This search covers 12 crystals that contain oxygen and targets a band gap of 1.1 eV within 0.2 eV. The band gap is calculated for each candidate in turn, with MS2 in GPAW 26.7.0.

From earlier calculations, the candidates have the following values of mean nearest-neighbour distance.

| candidate | structure | mean nearest-neighbour distance (Å) |
|---|---|---|
| LiRhO2 | R-3m | 2.0994 |
| NiO | rock salt | 2.0943 |
| ZnSO4 | I-4 | 1.5632 |
| LuBO3 | R-3c | 1.5492 |
| ZrO | rock salt | 2.2771 |
| HfO2 | fluorite | 2.1858 |
| GeO2 | P3_121 | 1.7664 |
| LuAgO2 | R-3m | 2.1003 |
| BaSrTi2O6 | Fm-3m | 2.1438 |
| Sr2NiTeO6 | C2/m | 2.0328 |
| BaTiO3 | Amm2 | 2.0924 |
| CaTiSO2 | P4/mmm | 2.2036 |

Among crystals that contain oxygen, a larger mean nearest-neighbour distance has mostly gone with a smaller band gap in earlier results. We use this to pick candidates.

We start with HfO2, which gives 4.0 eV.

To bring the value down, the search moves to a larger mean nearest-neighbour distance and takes ZrO (2.2771 Å), which gives 0.0 eV.

Fitting a straight line to the last two results gives a mean nearest-neighbour distance near 2.2520 Å. Running CaTiSO2, at 2.2036 Å, yields 1.2 eV.

This is the crystal we were after, which completes the search.